**Target change in volume per atom of Ta2O5 (I4/mmm): scan in pressure**

At which pressure does Ta2O5 (I4/mmm) reach a change in volume per atom of -1.10 %, within 0.10 %? This is determined by calculations with PBE in GPAW. The permitted settings are 1.5, 3, 4.5 and 6 GPa. No other values can be requested.

At 4.5 GPa, the first calculation yields -3.05 %. This is too low. A single run does not show which direction raises the value, so a second run is made at 1.5 GPa. It gives -1.05 %. This value meets the target within the tolerance, and the search is finished after two runs. The interpolated setting for exactly -1.10 % is about 1.58 GPa.